### Dependence of the in-plane stress of GeTe (R3m) on the biaxial strain in the (11-20) plane and choice of a working point

At which biaxial strain in the (11-20) plane does the in-plane stress of GeTe (R3m) reach -1.81 GPa, within 0.20 GPa? This is answered by calculations with PBEsol in VASP 6.6.1. Within this protocol, a run can be made at each of -1.6, -0.8, +0.8 and +1.6 %, and at no setting outside this list.

Run 1 is made at +1.6 %. It gives 1.41 GPa. Because more stretching needs more tensile stress, a result that is too high tells us which side to search next. The protocol takes -0.8 % and obtains -0.84 GPa. The last two runs, joined by a straight line, point to roughly -1.83 %. The closest setting that can be used is -1.6 %, and it yields -1.77 GPa. The result lies close enough to the target of -1.81 GPa, and the search stops after three runs.